**Search over share of Si replaced by Al for a given lattice parameter a of Si2GeC (P-4m2)**

For Si2GeC (P-4m2), the lattice parameter a depends on the share of Si replaced by Al. Runs with PBEsol in VASP 6.6.1 find the share of Si replaced by Al that gives 3.4484 Å, within 0.0030 Å. The available settings are 0, 6.25, 12.5 and 25 %. No other setting can be run.

At 25 %, the first run gives 3.4077 Å.

The value from the first run is too low. That run used an extreme setting, so only one direction is left. We take 12.5 % next. The result is 3.4474 Å. At 12.5 %, the result is 3.4474 Å. The target is met after two runs.